**Adjustment of pressure toward a set lattice parameter c for Ge3SnS4 (Pmmm)**

The target was a lattice parameter c of 7.6140 Å for Ge3SnS4 (Pmmm), within 0.0030 Å, reached by varying the pressure. The calculations used LDA in CP2K. Runs were possible only at 0, 0.5, 1 and 1.5 GPa.

The search started at 0 GPa, which gave 7.6489 Å.
It is known that pressure usually shortens the lattice parameters. Because the current value was too high, 1 GPa was chosen next. It gave 7.6150 Å.
That met the target of 7.6140 Å within the tolerance, which closed the search.